## Finding the right share of As replaced by Sb for a chosen density in Al4As3P (P-43m)

The goal is a density of 3.686 g/cm³ for Al4As3P (P-43m), give or take 0.030 g/cm³. The question is what share of As replaced by Sb gets there. We use WC calculations in SIESTA to find out. Runs were possible at a fixed set of settings only. These were 0, 33.3, 66.7 and 100 %.

A first calculation at 33.3 % gives 3.535 g/cm³.

That is too low. One run does not show which way to go, so we try 0 %. It gives 3.337 g/cm³.

A linear estimate puts the target at roughly 59 %. We try 66.7 %, the nearest setting, and get 3.707 g/cm³.

That meets the target of 3.686 g/cm³, so the search is over.